Finding a crystal with a chosen density among crystals of two elements

Our search covers 12 crystals of two elements. The target is a density of 6.36 g/cm³ with a tolerance of 0.40 g/cm³. Each step is one calculation with PBEsol in VASP 6.6.1. We start from what is known. The following table lists the mean atomic mass of each candidate.

```
candidate	structure	mean atomic mass (u)
HgSb	zinc blende	161
NaAg	Fd-3m	65
GaAs	wurtzite	72
NaI	R3m	75
PtSe2	I4_1/amd	118
MgSe	P3m1	52
Ru3Si	Fm-3m	83
Hf2C	I4/mcm	123
GaSn3	Fm-3m	106
FeI2	CdI2 type	103
LaSb	rock salt	130
Ta3Re	Fm-3m	182
```

For crystals of two elements, earlier results suggest a pattern. Where the mean atomic mass is higher, the density is mostly higher as well. We let this guide the search.

1. We begin with HgSb. Its density comes out as 8.16 g/cm³.
2. Too high. To bring the value down, we move to a lower mean atomic mass. The next candidate is LaSb with 130 u, and it gives 6.45 g/cm³.

This is within the tolerance of the target, so this crystal is the one we were looking for.